**Search over pressure for a specified density of PbTiO3 (cubic perovskite)**

The aim is to find the pressure that brings the density of PbTiO3 (cubic perovskite) to 8.23 g/cm³, within a tolerance of 0.06 g/cm³. The calculations are carried out with PBE in the unnamed code. Calculations could be carried out only at the following settings: -2, -1, 0, 0.9, 4.5, 9, 15 and 30 GPa.

The series began at 0 GPa, with a result of 8.06 g/cm³.

The present result is too low, and because pressure raises the density, the appropriate side of the range is clear. The next run, at 4.5 GPa, returned 8.26 g/cm³.

The target is thus met within the tolerance, and the search concludes.

Exactly 8.23 g/cm³ would correspond to approximately 3.825 GPa, by interpolation between the runs.